### A target minimum direct gap among films that contain oxygen

The search covers 12 films that contain oxygen for a minimum direct gap of 1.667 eV, within 0.100 eV. Each candidate is run separately with LDA in SIESTA 5.4.2. From earlier calculations, the candidates have the following mean nearest-neighbour distances:

```
candidate      crystal structure                    film  mean nearest-neighbour distance (Å)
ZrHfO4(010)                   Pc                  15.1 Å                                2.048
RbLiO(11-20)            P6_3/mmc                   5.1 Å                                2.097
HfSO(001)                  P2_13                  11.3 Å                                2.145
Ca4SbPO(100)                I4mm                   4.5 Å                                2.471
HfO2(100)               P4_2/nmc                   3.5 Å                                1.964
SrWO4(001)                I4_1/a                   8.9 Å                                1.903
GeO2(0001)                     –  10 Å, O at the surface                                1.755
Ga2O3(100)                  C2/m                   6.0 Å                                1.857
ZrHf3O8(010)                Cmmm                   6.9 Å                                1.971
HfSiO4(110)             I4_1/amd                   9.3 Å                                1.708
K2SCl2O5(010)                  –  11 Å, S at the surface                                1.788
SrW2O6(010)                 C2/m                  13.2 Å                                1.929
```

Earlier results for films that contain oxygen show that a larger mean nearest-neighbour distance mostly goes with a smaller minimum direct gap, which guides the choice. Starting with ZrHfO4(010), the calculated minimum direct gap is 3.535 eV. This is too high. The next candidate should have a larger mean nearest-neighbour distance. Ca4SbPO(100), at 2.471 Å, gives 1.664 eV. That matches the target of 1.667 eV, so this is the crystal sought, found after two runs.